Calculations with EAM in LAMMPS are used to find the pressure at which the density of FeCo (Cmmm) comes to 8.394 g/cm³, within 0.020 g/cm³. For this question the available settings are 0, 2, 4, 6 and 8 GPa. No other values can be computed.

The search starts at 2 GPa, with a result of 8.483 g/cm³.

Here the value is too high, and pressure raises the density. This points to 0 GPa as the next setting, which yields 8.395 g/cm³.

The target, 8.394 g/cm³, is reached within the tolerance, so the search ends.